# Crystals that contain niobium: looking for a suitable longitudinal speed of sound

To find a crystal with a longitudinal speed of sound of 8.071 km/s (within 0.100 km/s) among 9 crystals that contain niobium, I ran PET-OMAD-S calculations in UPET, one candidate after another.

The mean atomic mass of every candidate is already known and is listed below.

| candidate | mean atomic mass (u) |
|---|---|
| NbAl12 (Im-3) | 32.1 |
| ZrTi4Nb3N8 (R3m) | 42.1 |
| NbInC2 (P6_3mc) | 57.9 |
| TiNbAl2Ru4 (P4/mmm) | 74.9 |
| TaNbC2 (Cm) | 74.5 |
| Ta3Nb2C5 (C2/m) | 78.9 |
| HfNb2N3 (P4/mmm) | 67.7 |
| Nb2Cd3SbP3 (R3m) | 82.0 |
| TiNb2CN2 (P3m1) | 45.6 |

Earlier results for crystals that contain niobium show that those with a higher mean atomic mass mostly have a lower longitudinal speed of sound, and I used that to guide the choice.

The search began with TaNbC2, giving 6.584 km/s.

That is too low, so the next candidate had a lower mean atomic mass: ZrTi4Nb3N8, at 42.1 u. It gave 8.110 km/s.

This crystal fits the target, so no further candidates needed checking.